The question for CdS (wurtzite) is at which share of Cd replaced by Hg its density reaches 5.46 g/cm³, within 0.10 g/cm³. I am answering it with rev-vdW-DF2 calculations in CP2K 2026.2. I can only run calculations at the following settings: 0, 33.3, 50, 83.3 and 100 %.

At 50 % I get 5.93 g/cm³. The value is above the target, and with a single point I cannot tell which way to move. I tried 0 % next and got 4.62 g/cm³. The linear estimate from the last two runs is about 32 %. At 33.3 %, the nearest setting I can use, the result is 5.50 g/cm³. This result lies within the tolerance, and I ended the search at this point.